The aim is to find, among 8 films that contain iodine, a crystal with an electron affinity of 3.62 eV, accepted within 0.07 eV. Each candidate is calculated separately with LDA, using GPAW. The crystal structures used here were relaxed beforehand with r2SCAN.

For each candidate, the band gap is already known from previous calculations and is listed below.

| candidate | crystal structure | film | band gap (eV) |
|---|---|---|---|
| InI(100) | Cmcm | 9.5 Å | 1.77 |
| BiSeI(010) | Pnma | 6.3 Å | 1.31 |
| Cs2TeI6(111) | Fm-3m | 6.7 Å | 1.64 |
| CuI(110) | zinc blende | 19.0 Å | 1.27 |
| Cs2PdI6(100) | I4/mmm | 17.7 Å | 0.46 |
| Ca2PI(11-20) | R-3m | 8.6 Å | 1.35 |
| CsTlICl(110) | P4mm | 13.7 Å | 2.86 |
| TlI(110) | CsCl type | 14.9 Å | 1.60 |

Among films that contain iodine, a larger band gap has mostly gone with a smaller electron affinity in earlier results. This trend guides the choice of candidates. The first crystal to be calculated is Cs2TeI6(111), and the result is 4.37 eV. The result is above the target. The search therefore moves to a crystal with a larger band gap, InI(100) (1.77 eV), which gives 3.63 eV. The search is complete after two runs, because this crystal matches the target within the tolerance.